The pressure is sought at which Co4Si3Ge (R3) has a maximum zone-centre phonon frequency without LO shift of 431.9 cm⁻¹ within 3.0 cm⁻¹. Each run is a SevenNet-0 calculation in SevenNet 0.13.0. Runs can be performed at 0, 4, 8 and 16 GPa and at no other setting.

The first run, at 16 GPa, gives 459.4 cm⁻¹.

With the first run at an extreme setting giving too high a value, the search can continue on one side only. It continues with 8 GPa, which gives 431.3 cm⁻¹. The result is within the tolerance, so the search stops here, after two runs.